Problem: determine the pressure that gives YPtSb (half-Heusler) a band gap of 0.46 eV ± 0.01 eV. Method: LDA, as run in Quantum ESPRESSO 7.5. For this question, the available settings are 0, 0.5, 1, 1.5 and 2 GPa only.

We begin at 2 GPa, which yields 0.57 eV. An extreme setting was used first, and the value it produced is above the target. Because no setting lies further out, the search proceeds inward to 1.5 GPa, which gives 0.53 eV. A straight line through the last two runs reaches the target at about 0.62 GPa. The nearest available setting is 0.5 GPa, which gives 0.47 eV. This meets the target of 0.46 eV within the tolerance. The search is complete.